Selecting from crystals that contain sulfur for a required band gap

Among 13 crystals that contain sulfur, we search for one whose band gap is 3.122 eV within 0.100 eV. The candidates are calculated one by one with HSE06, using VASP. Before these calculations, the structures were relaxed with a different method, PBEsol. The table below lists the mean atomic mass of each candidate, which is already known.

| candidate | structure | mean atomic mass (u) |
|---|---|---|
| TaAu3S4 | P-43m | 113 |
| SrPb3S4 | Pm-3m | 105 |
| ZnPbSeS | P4/mmm | 96 |
| Mg2Cd2HgSe4S | Pm | 82 |
| Rb2S | P6_3/mmc | 68 |
| In4Te3S | Pm | 109 |
| Mg2Zn2SeS3 | P3m1 | 44 |
| HgSnS2 | P4/mmm | 96 |
| Zn3Pb2SeS4 | R3m | 82 |
| CsInS2 | R-3m | 78 |
| Zn5Hg2TeS6 | R3m | 75 |
| BaHfS3 | cubic perovskite | 82 |
| MgS | R3m | 28 |

In crystals that contain sulfur, as earlier results show, the band gap mostly decreases as the mean atomic mass becomes higher. This served as our guide in the search.

For SrPb3S4, the first candidate, the calculated band gap is 0.807 eV. Too low, so we move to a lower mean atomic mass. The candidate Zn5Hg2TeS6 has 75 u and gives 0.351 eV. Zn5Hg2TeS6 did not behave as the rule of thumb predicts, so the mean atomic mass is not all that counts. The search continues from here. To bring the value up, we take MgS, which has a lower mean atomic mass (28 u). This gives 4.555 eV. The next candidate is chosen with a straight line through the last two results, which meets the target at a mean atomic mass of about 44 u. This is closest to Mg2Zn2SeS3 (44 u), which gives 3.067 eV. This is the crystal we were looking for, so the search ends here.